**Screening crystals that contain gallium by band gap**

Problem: which of 13 crystals that contain gallium has a band gap of 2.44 eV, within 0.10 eV? The band gap is calculated with PBEsol in SIESTA 5.4.2, one candidate at a time. Before these calculations, the structures were relaxed with r2SCAN. The mean atomic mass is already known for each candidate and is listed below.

| candidate | mean atomic mass (u) |
|---|---|
| Cs2GaAuI6 (P4/mmm) | 129.4 |
| VGaO2 (R-3m) | 38.2 |
| LaAl2GaSb4 (Cm) | 93.7 |
| Al2Ga3SbAs3N3 (P31m) | 54.3 |
| AlGa3P4 (Cm) | 45.0 |
| AlGa2As2P (Cm) | 57.9 |
| Al5GaP6 (P3m1) | 32.5 |
| LaGaO3 (R-3c) | 51.3 |
| Sc2AlGaN4 (P3m1) | 30.3 |
| YAlGaInO6 (R3) | 39.6 |
| Ga3AlN4 (Pm) | 36.5 |
| GaRu3Ge2 (P6/mmm) | 86.4 |
| GaInSb2 (R3m) | 107.0 |

For crystals that contain gallium, earlier results indicate that the band gap is mostly smaller where the mean atomic mass is higher. The choice of candidates follows this trend.

The first candidate is LaAl2GaSb4. Its band gap comes out at 0.00 eV. Too low. Next is a crystal with a lower mean atomic mass, namely Ga3AlN4 (36.5 u), which gives 2.49 eV. This crystal meets the target 2.44 eV within the tolerance, so it is the one sought. The search ends after two runs.